Which of 9 copper-doped crystals has a substitution energy of 0.989 eV, within 0.100 eV? I calculate the substitution energy with MACE-MPA-0 in MACE, one candidate at a time. From earlier calculations, I already have the distance to the site's neighbours for every candidate:

| candidate | crystal structure | defect | mean distance to neighbours (Å) |
|---|---|---|---|
| Li3NbS4 | P-43m | Cu-doped, cell of 32 atoms | 2.384 |
| Zn3CdO4 | P3m1 | Cu-doped, cell of 32 atoms | 2.040 |
| MgBe3O4 | I-42m | Cu-doped, cell of 64 atoms | 1.955 |
| CdHgS2 | R3m | Cu-doped, cell of 28 atoms | 2.329 |
| NbN | WC type | Cu-doped, cell of 36 atoms | 2.293 |
| Mg4ZrN4 | P-43m | Cu-doped, cell of 36 atoms | 2.197 |
| Co2NiSiGe | P-6m2 | Cu-doped, +1.5% biaxial strain in the (0001) plane, cell of 30 atoms | 2.447 |
| La2AgAuSb4 | P-4m2 | Cu-doped, cell of 32 atoms | 3.163 |
| SiC | P3m1 | Cu-doped, cell of 70 atoms | 2.034 |

Earlier results for copper-doped crystals show that those with a larger distance to the site's neighbours mostly have a lower substitution energy. I used this to choose among the candidates.

For Cu-doped Zn3CdO4, the first candidate, I get 2.236 eV. The result is too high. I move to a larger distance to the site's neighbours and try Cu-doped CdHgS2 (2.329 Å), which gives 0.049 eV. A linear estimate from the last two results points to a distance to the site's neighbours near 2.205 Å. The closest remaining candidate is Cu-doped Mg4ZrN4, at 2.197 Å, which gives 0.996 eV. So this crystal is the one I was looking for, found after three runs.